### Biaxial strain in the (0001) plane and the volume per atom of Co4Si3Ge (R3)

The search described here concerns the biaxial strain in the (0001) plane at which the volume per atom of Co4Si3Ge (R3) attains 11.088 Å³, allowing a deviation of 0.020 Å³. It relies on calculations with PBEsol, run in Quantum ESPRESSO 7.5. For this purpose, computations are limited to the values -1.5, -0.75, 0, +0.75 and +1.5 %.

An initial calculation at 0 % yields 10.877 Å³.

It is known that stretching a crystal usually gives it more volume. As the value at this stage is too low, the search proceeds to +1.5 %, which gives 11.084 Å³. The result is therefore close enough to the target of 11.088 Å³, and the search ends after two runs.